# Finding the thickness of a film with (110) faces that gives InAgSe2 (I-42d) a set band gap

Task: find the thickness of a film with (110) faces at which the band gap of InAgSe2 (I-42d) reaches 2.170 eV within 0.050 eV, using SCAN calculations in VASP 6.6.1. All structures had been relaxed with r2SCAN first. Runs can be made at 4.3, 6.4, 8.6 and 10.7 Å only.

The run at 6.4 Å comes out at 1.684 eV.

The value falls short of the target. A second run at 10.7 Å, to find the direction, gives 1.267 eV.

That went the wrong way, so 4.3 Å is tried instead and gives 2.198 eV.

The target of 2.170 eV is met within the tolerance, and the search stops here.

In order, the runs were as follows.

<table>
<tr><th>thickness (Å)</th><th>band gap (eV)</th></tr>
<tr><td>6.4</td><td>1.684</td></tr>
<tr><td>10.7</td><td>1.267</td></tr>
<tr><td>4.3</td><td>2.198</td></tr>
</table>